### Finding the share of Se replaced by Te that gives ZrHfSe2S2 (single layer) a chosen mean nearest-neighbour distance

The question: at which share of Se replaced by Te does the mean nearest-neighbour distance of ZrHfSe2S2 (single layer) reach 2.651 Å, within 0.003 Å? Calculations with PBE in GPAW answer it. Runs are available only at 0, 25, 50, 75 and 100 %.

The first run, at 25 %, gives 2.615 Å.
This value is too low. One run does not show which way to go. So a second run is made at 0 %, and it gives 2.601 Å.
Fitting a straight line to the last two runs gives about 89 %. So the next run is at 100 %. It gives 2.669 Å.
A linear estimate from the last two runs points to about 74 %. The closest setting we can use is 75 %. The result there is 2.650 Å.
This falls within the tolerance. No further runs are needed.